Suppose we want the in-plane stress of Mg2Cd6Se5S3 (Cm) to be −1.257 GPa, give or take 0.100 GPa. What biaxial strain in the (001) plane is needed? Calculations with MACE-MPA-0, using MACE 0.3.16, will tell us. Runs are possible at -2, -1, +1 and +2 %, and at no other settings in between or beyond these.

At +1 %, the first run comes out at 0.597 GPa. So far the value is too high. Since more stretching needs more tensile stress, the next setting to try is −1 %, which gives −0.608 GPa. A straight line through the last two runs reaches the target at about −2.1 %. The nearest setting available is −2 %, which gives −1.218 GPa. This is near enough to −1.257 GPa, so we stop after three runs.